This section describes how I searched for the isotropic strain at which the pressure of MgSe (rock salt) equals 3.34 GPa within 0.30 GPa, with calculations at the r2SCAN level in the unnamed code. Only -3, -2.5, -2, -1.5, -1 and -0.5 % can be used as settings.

A first run at -0.5 % results in 1.02 GPa. I found the value to be too low. As compressing the lattice raises the pressure, the next setting to try was -1.5 %, and it gave 3.28 GPa. The run at -1.5 % gives 3.28 GPa, which meets the target of 3.34 GPa.